Which biaxial strain in the (010) plane gives Na6LiAgS4 (C2/m) the wanted mean nearest-neighbour distance

The task was to set the biaxial strain in the (010) plane so that Na6LiAgS4 (C2/m) had a mean nearest-neighbour distance of 2.5535 Å, within 0.0020 Å. Calculations with PET-OMat-S in UPET 0.3.1 answered it. The available settings were -2, -1, 0, +1 and +2 %. No others could be used.

We started at +1 %. The result was 2.5816 Å. We had a value that was too high. The physics was clear: stretching a crystal usually moves its atoms apart. So 0 % came next. Its result was 2.5715 Å. We drew a straight line through the last two results. It hit the target near −1.8 %. We ran the closest setting, −2 %, and got 2.5521 Å. That met the tolerance. The search was over after three runs.